Which biaxial strain in the (001) plane brings the volume per atom of HfCo2MoSi2 (Pmc2_1) to 13.461 Å³, give or take 0.020 Å³? The answer comes from PET-MAD-S 1.6 calculations in UPET 0.3.1. Results are available for -1.5, -0.75, 0, +0.75 and +1.5 %, and nowhere in between.

Starting at +0.75 % gives a value of 13.340 Å³. It is known that stretching a crystal usually gives it more volume. With the current value too low, the next setting is +1.5 %, and it gives 13.458 Å³. With 13.458 Å³ at +1.5 %, the target of 13.461 Å³ is met, and the search ends after two runs.